# Screening of crystals that contain sulfur for a specified net spin moment per atom

Which of 11 crystals that contain sulfur comes to a net spin moment per atom of 0.04 μB, within 0.01 μB, was determined through successive LDA calculations in GPAW with local orbitals, one candidate per run. Before the calculations, the structures were relaxed with PBE+D3(BJ). Earlier calculations give the density of states near the Fermi level for each candidate, as shown below.

```
candidate  structure  DOS within 0.2 eV of the Fermi level (states/eV per atom)
VMoTe2S2        P3m1                                                      0.429
VBiS4          P-6m2                                                      0.898
VPtS4           P2/m                                                      0.426
VMoSe2S2       P-6m2                                                      0.461
VWSe2S2        P-6m2                                                      0.411
VMoS4          P-6m2                                                      0.514
Re2TeS3         P3m1                                                      0.788
VSn2Se3S3       P3m1                                                      0.276
VWTe2S2         P3m1                                                      0.435
TiVTe2S2        P3m1                                                      0.682
VSeS           P-6m2                                                      1.022
```

For crystals that contain sulfur, earlier calculations indicate that the net spin moment per atom is mostly smaller where the density of states near the Fermi level is higher. The search made use of this.

The initial candidate, Re2TeS3, has a calculated net spin moment per atom of 0.00 μB.

The result lies below the target, and the search moves to a lower density of states near the Fermi level. For TiVTe2S2 (0.682 states/eV per atom) the calculation yields 0.04 μB.

TiVTe2S2, at 0.04 μB, fulfils the requirement, completing the search after two runs.